We determine, with PBEsol in the unnamed plane-wave code, the strain along [100] under uniaxial stress at which AlGaO3 (C2/m) attains a band gap of 3.283 eV to within 0.004 eV. Calculations are available only at -1.6, -0.8, 0, +0.8 and +1.6 %.

At 0 %, the result is 3.328 eV. Since the result is too high and a single run fixes no direction, -1.6 % is tried next and gives 3.367 eV.

The last two results, joined by a straight line, meet the target near +1.85 %. At +1.6 %, the closest available setting, the value is 3.285 eV. This is within tolerance of the target, and no further runs are needed.